Using PBE+D3(BJ) in Quantum ESPRESSO, we went through 11 crystals that contain indium one candidate at a time, looking for one with a band gap of 0.43 eV, within 0.04 eV. All structures were taken from an earlier relaxation with PBEsol. The mean atomic mass is already known for every candidate and is listed below.

```
candidate,mean atomic mass (u)
Ga2InN3 (P3m1),49.38
In5P3N2 (Imm2),69.50
GaInAsP (Pmn2_1),72.61
InSbSe4 (Cmmm),92.08
GaIn3Sb2P2 (Cmm2),89.96
Al2InN3 (Cm),35.13
InSi (I-4m2),71.45
GaInP2 (P-4m2),61.62
In3Ag5S4 (Cm),84.34
LiInPI (R3m),69.91
AlGaIn2S6 (P-6m2),51.87
```

Earlier results for crystals that contain indium show that those with a higher mean atomic mass mostly have a smaller band gap, and we use this to guide the choice among them. We begin with In3Ag5S4, whose band gap comes out at 0.00 eV. Being below the target, this calls for a candidate with a lower mean atomic mass. In5P3N2, at 69.50 u, gives 0.00 eV. The value lies below the target, so we move to AlGaIn2S6, whose lower mean atomic mass of 51.87 u should help. It gives 0.41 eV. This meets the target of 0.43 eV within the tolerance, so the search ends with this crystal.